### Data on crystals of three elements: selection by effective electron mass

Sought: a crystal among 12 crystals of three elements whose effective electron mass is 1.02 mₑ, within 0.09 mₑ. The effective electron mass is obtained with PBEsol in the unnamed plane-wave code, for one candidate at a time.

For each candidate, the minimum direct gap had already been calculated. These values are collected in the table below.

```
candidate              minimum direct gap (eV)
Nb2MoO8 (Cmm2)                             1.7
ScAlO3 (R3c)                               4.9
Li7NbO6 (R3)                               4.1
ThPdSn (half-Heusler)                      0.4
NbBiO4 (Pnna)                              3.1
ScInN2 (Pmn2_1)                            1.6
Ga4As3P (Amm2)                             0.7
HfSnO4 (Cmmm)                              2.3
SrTiO3 (I4/mcm)                            2.0
ScInO3 (R32)                               3.1
HfGe5N8 (R-3m)                             0.9
NaBiS2 (P-6m2)                             1.7
```

Among crystals of three elements, a larger minimum direct gap has mostly been found together with a larger effective electron mass in earlier results, and the selection was guided accordingly. First, ScAlO3 is calculated, giving an effective electron mass of 2.66 mₑ. With the result too high, HfSnO4 is taken next, as its minimum direct gap of 2.3 eV is smaller. It gives 0.33 mₑ. Since the value is too low, a candidate with a larger minimum direct gap is chosen. NbBiO4 (3.1 eV) gives 0.97 mₑ. The target 1.02 mₑ is thereby met, so this crystal was taken as the one looked for.